The question was which of 11 point defects in crystals that contain arsenic had a change in volume per atom of -1.1 %, within 0.1 %. We calculated the change in volume per atom one candidate at a time, with PBE in GPAW.

We started from earlier results. The table gives the distance to the site's neighbours for each candidate.

| candidate | crystal structure | defect | mean distance to neighbours (Å) |
|---|---|---|---|
| Ga5InAs6 | Cm | 20% Fe | 2.40 |
| AlNi2As | Pmn2_1 | 25% Zn, −0.8% biaxial strain in the (001) plane | 2.57 |
| AlIn2As2P | Cm | 16.7% Si | 2.54 |
| Ga4InAs5 | R3m | Sn-doped, cell of 30 atoms | 2.69 |
| Al7As6P | Imm2 | Ge-doped, cell of 28 atoms | 2.53 |
| Ga2SbAs | R3m | 25% Sn | 2.62 |
| FeAs2 | Pnnm | 6.25% P | 2.34 |
| GaB2As3 | Imm2 | 25% C | 2.12 |
| Al5GaAs6 | P3m1 | 20% Si | 2.44 |
| BeGeAs2 | R3m | Si-doped, cell of 28 atoms | 2.41 |
| Al5Ga3As8 | P3m1 | Zn-doped, cell of 48 atoms | 2.48 |

For point defects in crystals that contain arsenic, earlier data linked distance to the site's neighbours and change in volume per atom. A larger distance to the site's neighbours mostly came with a larger change in volume per atom. That guided which candidate we tried.

The search began with AlIn2As2P with 16.7% Si, which gave 0.5 %. That was too high. So a crystal with a smaller distance to the site's neighbours came next: FeAs2 with 6.25% P, with 2.34 Å. It gave -1.0 %. The crystal matched the target. We stopped here.